### Finding the biaxial strain in the (001) plane at which BaSnO2 (P4mm) reaches a target volume per atom

Calculations with PBE in GPAW 26.7.0 were used to determine the biaxial strain in the (001) plane at which BaSnO2 (P4mm) attains a volume per atom of 19.487 Å³, within 0.020 Å³. Only the settings -2.25, -1.5, -0.75 and 0 % are accessible in the present set of runs.

We started at -1.5 %, which gives 19.578 Å³. Being too high, the result alone does not indicate the way to go, so we tried 0 % next and obtained 19.392 Å³.

At -0.75 %, the setting closest to the linear estimate of -0.77 %, the result is 19.475 Å³. No further settings were tried, as this value falls within the tolerance. The search thus required three runs.